### Searching among point defects in crystals that contain indium for a chosen substitution energy

Which of 10 point defects in crystals that contain indium comes to a substitution energy of 5.6 eV, within 0.1 eV, is found by calculating the candidates one after another with PBEsol in Quantum ESPRESSO 7.5.

Previous calculations have established the change in volume per atom of every candidate. These values are collected in the following table.

| candidate | crystal structure | defect | change in volume (%) |
|---|---|---|---|
| InN | wurtzite | Bi-doped, cell of 36 atoms | 1.57 |
| LiInAg2 | Heusler | Mn-doped, cell of 32 atoms | 0.15 |
| InAg3 | Cu3Au type | Cd-doped, cell of 32 atoms | -0.18 |
| InAs | zinc blende | Se-doped, cell of 32 atoms | 0.72 |
| AlGaIn2O6 | P-6m2 | Cd-doped, cell of 30 atoms | 0.64 |
| ScInCu2O4 | P2/m | Si-doped, cell of 32 atoms | -3.94 |
| TiNbInC | P-6m2 | Pb-doped, cell of 32 atoms | 0.37 |
| Al2Ga3InN6 | Pm | Pb-doped, cell of 24 atoms | 5.44 |
| Ga2InN3 | P6_3mc | Mg-doped, cell of 36 atoms | 0.53 |
| Al3Ga2In3N8 | P3m1 | Cd-doped, cell of 48 atoms | 1.15 |

For point defects in crystals that contain indium, earlier results suggest a useful rule: where the change in volume per atom is larger, the substitution energy is mostly higher too. This helps decide which candidate to try. First in line is Si-doped ScInCu2O4, with a result of -1.4 eV. This is too low, so the next candidate should have a larger change in volume per atom: Pb-doped Al2Ga3InN6, with 5.44 %. It gives 5.6 eV. That result lies within the tolerance, which makes this crystal the one being sought. The search ends after two runs.